### Finding a target density of states near the Fermi level among crystals that contain tantalum

Among 14 crystals that contain tantalum, which one has a density of states near the Fermi level of 0.991 states/eV per atom (within 0.060 states/eV per atom)? We compute candidates singly with PBE in GPAW. Earlier calculations give the volume per atom of each candidate, as the following table lists.

\begin{tabular}{lr}
\hline
candidate & volume per atom (Å³) \\
\hline
HfTaSi4 (F222) & 15.43 \\
TaNbB2 (R-3m) & 12.20 \\
ZrTaSiGe (Pmmm) & 17.57 \\
TaW4CN4 (P-6m2) & 10.47 \\
LaCeTa2Se2 (P4mm) & 26.08 \\
Ta2Ni3Ru3 (Pmmm) & 13.62 \\
TaCoRe (P3m1) & 14.93 \\
TaNb3C4 (Pm-3m) & 11.22 \\
TiTa2 (P-3m1) & 17.93 \\
TaGaGeC (P3m1) & 17.50 \\
TiTa (Cmmm) & 17.69 \\
TaCu2 (cubic Laves) & 13.89 \\
TaMoCN (Pmm2) & 10.73 \\
TaW (Cmme) & 17.07 \\
\hline
\end{tabular}

To choose candidates, we use a trend from earlier results: among crystals that contain tantalum, a larger volume per atom mostly comes with a higher density of states near the Fermi level.

The search begins with TaW4CN4 and obtains 0.380 states/eV per atom. The result falls short of the target. Next comes TaCoRe, whose volume per atom is larger at 14.93 Å³, and it yields 0.979 states/eV per atom. With this the target 0.991 states/eV per atom is reached, and this crystal is our answer. The search uses two runs.